Calculations with VASP, using HSE06, are performed candidate by candidate in order to find which of 16 films with (100) faces has an ionisation energy of 5.531 eV, within 0.070 eV. The crystal structures had previously been relaxed with PBEsol. The band gap of every candidate is already known from previous calculations. The values are as follows.

\begin{tabular}{lrrr}
\hline
candidate & crystal structure & film & band gap (eV) \\
\hline
GePbSeS(100) & Pmn2\_1 & 6.1 Å & 0.82 \\
GaIn2As3(100) & I-4m2 & 6.3 Å & 0.81 \\
Si2Ge3Sn(100) & I-4m2 & 4.1 Å, H-capped & 2.20 \\
Al2GaAs3(100) & I-4m2 & 10.0 Å & 1.38 \\
Ga3SbAs2(100) & I-4m2 & 4.1 Å & 1.68 \\
In3SbP2(100) & I-4m2 & 8.6 Å & 1.39 \\
SiGeSn(100) & C2/m & 12.4 Å, H-capped & 1.11 \\
MgHg2Te2S(100) & Imm2 & 6.7 Å & 1.39 \\
BaBiBrO2(100) & I4mm & 6.1 Å & 2.49 \\
Sr2Zn2SbAsF2(100) & – & 8 Å, Sb at the surface & 1.12 \\
SiGe5(100) & Imm2 & 4.0 Å, H-capped & 2.79 \\
KMg3Tl2Bi3(100) & – & 7 Å, Tl at the surface & 0.61 \\
YVO4(100) & I4\_1/amd & 10.7 Å & 4.30 \\
LaTeF(100) & P4/nmm & 8.5 Å & 2.30 \\
Ga2InSb3(100) & Imm2 & 4.4 Å & 1.67 \\
CuAgS(100) & Cmcm & 7.8 Å & 2.52 \\
\hline
\end{tabular}

Which candidate to try is decided with reference to films with (100) faces, for which earlier work shows that a larger band gap is mostly accompanied by a higher ionisation energy. First in line is KMg3Tl2Bi3(100), with a calculated ionisation energy of 4.655 eV. This is too low, so a crystal with a larger band gap is taken next: In3SbP2(100), whose band gap is 1.39 eV. It gives 5.082 eV. The two most recent results, taken as lying on a straight line, indicate a band gap of approximately 2.21 eV. Si2Ge3Sn(100), with 2.20 eV, is closest to this and yields 5.105 eV. As the result falls short of the target, the next candidate should have a larger band gap. CuAgS(100), with 2.52 eV, yields 6.306 eV. Of the candidates not yet calculated, LaTeF(100), with a band gap of 2.30 eV, lies nearest to the linear estimate of 2.31 eV. It gives 5.349 eV. To raise the result, a candidate with a larger band gap is needed, and BaBiBrO2(100) (2.49 eV) is calculated next, giving 5.464 eV. The target of 5.531 eV is matched to within the tolerance, and the search among the crystals stops here.